Which of the crystals that contain tin had the wanted minimum direct gap

Among 16 crystals that contain tin, one was sought with a minimum direct gap of 1.815 eV, within 0.200 eV. The PBE0 calculations, run in VASP, took one candidate at a time. The calculations started from structures that had already been relaxed with r2SCAN.

Before the search, the mean atomic mass was on hand for all candidates:

\begin{tabular}{lrr}
\hline
candidate & structure & mean atomic mass (u) \\
\hline
Si3SnO8 & C2/m & 27.58 \\
ZnAg2SnS4 & Ama2 & 66.01 \\
Cs2SnSe3 & C2/m & 103.57 \\
Si2GeSnO8 & P-1 & 31.29 \\
Sr2TiSnO6 & P4/mmm & 43.78 \\
ZrPtSn2Se8 & C2/m & 96.29 \\
Sr2ZrSnO6 & I4/m & 48.12 \\
Ba2SnPbO6 & Fm-3m & 69.66 \\
Al2SnPbO6 & I-42m & 47.59 \\
SrSnO3 & Pnma & 50.87 \\
Cu2ZnSnSe4 & I-4 & 78.38 \\
Hf2GeSnO8 & Immm & 56.36 \\
ZnCu2SnSeS3 & P1 & 60.79 \\
CdSnO3 & R-3 & 55.82 \\
BaSrTiSnO6 & Pmmm & 48.75 \\
SiSn3O8 & R-3 & 42.68 \\
\hline
\end{tabular}

This rule held for crystals that contain tin in earlier results: those with a higher mean atomic mass mostly had a smaller minimum direct gap. It shaped the order of the search.

The calculation for CdSnO3, the first candidate, gave 3.571 eV. With the result too high, the next pick was Cu2ZnSnSe4, whose mean atomic mass was higher at 78.38 u. It gave 1.401 eV. According to a linear estimate, the target corresponded to a mean atomic mass of about 74.08 u. The best match left was Ba2SnPbO6, at 69.66 u, giving 1.452 eV. With the result too low, the next pick was ZnAg2SnS4, whose mean atomic mass was lower at 66.01 u. It gave 1.830 eV. The match was close enough to 1.815 eV, and the search among the crystals ended with this one.